Density of Y3Pd4 (R-3) as a function of pressure

The question is this. At what pressure does the density of Y3Pd4 (R-3) reach 8.18 g/cm³, within 0.01 g/cm³? We answer it with MEAM calculations in LAMMPS 22 Jul 2025. The available settings are 0, 1, 2 and 4 GPa. No others can be run.

A first calculation at 2 GPa gives 8.25 g/cm³.
The result so far is too high. Physics gives a guide here: pressure raises the density. Following it, we choose 0 GPa and obtain 8.10 g/cm³.
On a straight line through the last two results, the target lies at about 1.1 GPa. At 1 GPa, the nearest available setting, we get 8.18 g/cm³.
That is close enough to 8.18 g/cm³. The search stops after three runs.